Using PW91 in SIESTA, we will calculate the ionisation energy of 13 films that contain arsenic one by one until we find one at 4.769 eV, allowing a deviation of 0.030 eV. Before these calculations, the crystal structures had been relaxed with PBE. The table below collects the band gap for all candidates, known from earlier calculations.

```
candidate,crystal structure,film,band gap (eV)
Hf3As2S3(10-10),P-62m,6.2 Å,0.2
Al3Ga2Sb3As2(010),Cm,8.5 Å,1.0
InAs(110),zinc blende,19.6 Å,0.3
TiTl2As2S6(10-10),P-3,5.7 Å,0.9
AlGaInAs3(010),–,"10 Å, As at the surface",0.9
Al5Ga5In5Sb6As9(010),–,"10 Å, Sb at the surface",0.3
AlInSbAs(11-20),R3m,4.4 Å,1.6
AlGa2As3(010),Imm2,6.1 Å,0.4
AlGaAsN(11-20),P3m1,5.4 Å,0.5
Al5Ga5In5As9P6(010),–,"10 Å, P at the surface",0.9
Ga3AsP2(110),–,"12 Å, As at the surface",1.1
CaZn2As2(10-11),P-3m1,12.9 Å,0.9
Al2BAs3(11-20),P3m1,5.8 Å,0.2
```

Here a trend helps: among films that contain arsenic, a larger band gap mostly goes with a higher ionisation energy, according to earlier results. This guides which candidate to try next. We begin with Al3Ga2Sb3As2(010). Its calculated ionisation energy is 4.810 eV. That is too high, so next is a crystal with a smaller band gap: TiTl2As2S6(10-10), at 0.9 eV. It gives 4.816 eV. The result for TiTl2As2S6(10-10) moved away from the target, against the rule of thumb. So band gap is not all that counts, and the search continues. Because the result is too high, we choose AlGaAsN(11-20), whose band gap of 0.5 eV is smaller. Its result is 5.046 eV. Here AlGaAsN(11-20) breaks the rule of thumb, since its result lies further from the target. This shows that band gap is not everything, so we keep searching. Because the result is too high, we choose Hf3As2S3(10-10), whose band gap of 0.2 eV is smaller. Its result is 3.399 eV. A straight line through the last two results puts the target at a band gap of about 0.4 eV. Among the crystals left, AlGa2As3(010) comes nearest (0.4 eV), and it gives 5.170 eV. The value lies above the target. A crystal with a smaller band gap is therefore next: InAs(110), whose band gap is 0.3 eV. It gives 4.780 eV. This crystal matches the target, which ends the search after six runs.